Task: find which of 8 crystals that contain lutetium had a longitudinal speed of sound of 6.010 km/s, within 0.040 km/s. The longitudinal speed of sound was calculated with PBEsol in the unnamed code, one candidate at a time.

Known from previous calculations, the volume per atom of the candidates was as follows.

```
candidate       structure  volume per atom (Å³)
LuCo4P2          P4_2/mnm                11.838
Lu2AlGaO6              R3                11.249
LuY3O6                 R3                14.055
Lu2Ge2O7            Fd-3m                10.751
Na2LiLu3Rh3Sb3       Imm2                18.048
LuNbO4               P2_1                11.492
Lu2Ti2O7            Fd-3m                11.239
LuGaO3                R-3                11.484
```

Earlier results for crystals that contain lutetium showed that those with a larger volume per atom mostly had a lower longitudinal speed of sound. This guided the choice of candidates.

The search began with LuCo4P2. Result: 6.279 km/s.

The last result was above the target. Next was LuY3O6, chosen for its larger volume per atom of 14.055 Å³, and it gave 6.132 km/s.

Above target, so the search went to Na2LiLu3Rh3Sb3, whose volume per atom of 18.048 Å³ is larger. Result: 4.184 km/s.

Stopped the search after three runs. The results and the search rule placed the volume per atom of the wanted crystal between 14.055 Å³ and 18.048 Å³. No remaining candidate had a volume per atom in that range. The closest was LuY3O6, with 6.132 km/s.